## Determination of the biaxial strain in the (001) plane that yields a target volume per atom in RuAs2 (Pnnm)

This section determines the biaxial strain in the (001) plane at which the volume per atom of RuAs2 (Pnnm) equals 16.68 Å³ to within 0.04 Å³, using PBEsol calculations in CP2K 2026.2. The set of settings at which runs are possible is limited to -1, 0, +1 and +2 %.

The search begins at 0 %, where the value is 16.91 Å³.

The current value is too high. It is known that stretching a crystal usually gives it more volume. The search therefore moves to -1 %, which yields 16.66 Å³.

This value meets the target of 16.68 Å³ within the tolerance, and no further run is needed.

From interpolation between the calculated points, a value of exactly 16.68 Å³ corresponds to about -0.92 %.